# Screening of crystals that contain nickel by density of states near the Fermi level

Which of 15 crystals that contain nickel has a density of states near the Fermi level of 0.588 states/eV per atom, within 0.050 states/eV per atom? The density of states near the Fermi level is calculated for one candidate at a time, with PBEsol in Quantum ESPRESSO. The following table lists the candidates together with their volume per atom, taken from earlier calculations.

| candidate | structure | volume per atom (Å³) |
|---|---|---|
| CoNiCu | P3m1 | 10.669 |
| SrNiCuAs2 | I-4m2 | 17.643 |
| MgNi4Si2Pb | P-6m2 | 13.593 |
| NiPt2IrSi4 | Pm | 13.909 |
| InNi | R-3m | 15.693 |
| Al3NiRu2 | P-3m1 | 12.667 |
| NiPtSi2 | P4mm | 12.884 |
| Ni2Pd | CdI2 type | 12.020 |
| CaNiGeH | P4/nmm | 14.655 |
| Mn2NiPdSb2 | R3m | 17.762 |
| MnFeNiPt | P4mm | 12.552 |
| MnFeNi5Ru | Pmm2 | 11.042 |
| ZrZnNi4 | F-43m | 12.425 |
| CoNi2Sn | Heusler | 12.580 |
| MnCoNi6 | R-3m | 10.720 |

The choice was guided by earlier results for crystals that contain nickel, in which the density of states near the Fermi level is mostly lower where the volume per atom is larger.

The calculation for the first candidate, NiPt2IrSi4, yields 0.247 states/eV per atom.

With the result too low, ZrZnNi4 is taken next, as its volume per atom of 12.425 Å³ is smaller. It gives 0.616 states/eV per atom.

The target 0.588 states/eV per atom is thereby met, so this crystal was taken as the one looked for.